## Finding the biaxial strain in the (001) plane that gives Sr2MgWO6 (Fm-3m) a target volume per atom

I wanted to find the biaxial strain in the (001) plane at which Sr2MgWO6 (Fm-3m) has a volume per atom of 12.72 Å³, give or take 0.03 Å³, and used PBEsol in Quantum ESPRESSO to get there. Keep in mind that I can only compute at 0, +1.2, +2.4 and +3.6 %.

I started at 0 % and got 12.30 Å³.

So far the value is too low. We know that stretching a crystal usually gives it more volume, so the next setting I tried was +2.4 %. It gave 12.72 Å³.

This is close enough to 12.72 Å³, so no further runs were needed.